Take 11 crystals that contain cadmium. We're looking for a minimum direct gap of 1.87 eV, to within 0.06 eV. We compute one candidate at a time, with G0W0@r2SCAN in VASP. We didn't relax the structures in this step. They'd been relaxed with r2SCAN before. Here's the mean atomic mass of each candidate. That part is known already.

| candidate | mean atomic mass (u) |
|---|---|
| MgCdSeS (Pmm2) | 62 |
| CdHgSeS (Pmm2) | 106 |
| Cd2SeS (I-42d) | 84 |
| Ca2CdO3 (P-3m1) | 40 |
| Mg2ZnCdO4 (P3m1) | 36 |
| Cd2Pb2TeS3 (R3m) | 108 |
| GaInCdO4 (R3m) | 52 |
| Cd2PbSe3 (P3m1) | 111 |
| ZnCd5S6 (P3m1) | 68 |
| BeCd3S4 (I-42m) | 59 |
| Mg2Cd2TeS3 (R3m) | 62 |

Earlier results on crystals that contain cadmium tell us something. Mean atomic masses and minimum direct gaps mostly move in opposite directions there. A higher mean atomic mass points to a smaller minimum direct gap. That guides the search.

Start with Mg2ZnCdO4. It comes out at 2.31 eV. The value is too high, so we move to a higher mean atomic mass. We take GaInCdO4 (52 u) and get 2.02 eV. Linear estimate: a mean atomic mass of about 60 u. Closest remaining: BeCd3S4, at 59 u. Value: 2.96 eV. With BeCd3S4 we drifted away from the target. So there's more to it than the mean atomic mass. Let's continue. Since the value is too high, the next candidate has a higher mean atomic mass: Cd2SeS with 84 u, giving 1.83 eV. That matches 1.87 eV. This is the one. It took four runs.